**Search over the biaxial strain in the (0001) plane for a desired density of Ag (hcp)**

The question here is at which biaxial strain in the (0001) plane the density of Ag (hcp) reaches 10.477 g/cm³, within 0.010 g/cm³. We answer it with EAM calculations in LAMMPS 22 Jul 2025. We were able to run the calculations at -0.5, 0, +0.5 and +1 %, and at no other settings.

Starting at +1 %, we obtain 10.346 g/cm³. With the value too low, the choice of the next setting follows from the fact that stretching a crystal usually lowers its density. Accordingly, +0.5 % is tried next, and it yields 10.410 g/cm³. From a straight line through the latest two values, the target falls at roughly -0.02 %. Running the nearest setting, 0 %, gives 10.476 g/cm³. Since this matches the target of 10.477 g/cm³ within the tolerance, no further runs are needed.

For reference, every run from the preceding steps is collected here in chronological order.

```
strain (%)  density (g/cm³)
1                    10.346
0.5                  10.410
0                    10.476
```